Target Young's modulus among crystals that contain aluminium

The aim is to find a crystal among 12 crystals that contain aluminium whose Young's modulus is 102 GPa, accurate to 3 GPa. Candidates are run one at a time with LDA in CP2K.

Earlier calculations provide the formation energy for every candidate, shown here.

```
candidate    structure  formation energy (eV/atom)
Al2GaSb2P         P3m1                       −0.26
Al6SbAs4P         C222                       −0.45
AlGa2N3          I-4m2                       −1.12
Al3GaSb4            Pm                       −0.17
AlIn2AsP2        I-4m2                       −0.33
Al2Ga2SbAs3         Pm                       −0.34
AlInAsP           Pmm2                       −0.37
Al4SbAs3         Pm-3m                       −0.15
LaAlGa           P-6m2                       −0.64
Al2Cd2Se5        P-3m1                       −0.65
Al3As2P           P3m1                       −0.54
Al2CuAgTe4       I-42m                       −0.31
```

In earlier work on crystals that contain aluminium, the Young's modulus has generally been lower where the formation energy is higher, so we pick candidates with that in mind.

A first calculation, for Al2GaSb2P, yields a Young's modulus of 93 GPa. The value falls short of the target, which points to a lower formation energy. The next candidate is Al2CuAgTe4, with −0.31 eV/atom, giving 59 GPa. For Al2CuAgTe4, the result moves away from the target, which the rule of thumb did not lead us to expect. Other factors besides the formation energy must play a part, so the search goes on. Since the value is too low, a crystal with a lower formation energy comes next. That is Al6SbAs4P, at −0.45 eV/atom, and it yields 105 GPa. With 105 GPa, Al6SbAs4P meets the target of 102 GPa, after three runs in total.